# Search over biaxial strain in the (001) plane for a given volume per atom of TiMoN2 (Imm2)

Using CP2K with PBE, a series of runs is made to locate the biaxial strain in the (001) plane at which the volume per atom of TiMoN2 (Imm2) matches 9.703 Å³ to within 0.020 Å³. Calculations can be run only at the following settings: -2.4, -1.6, -0.8 and 0 %.

Run one is made at 0 % and gives 9.944 Å³.

It is known that stretching a crystal usually gives it more volume. With the present value too high, the search therefore moves to -1.6 %, which returns 9.702 Å³.

This falls within tolerance, so the search is complete after two runs.

An interpolation between runs places the exact value of 9.703 Å³ at around -1.593 %.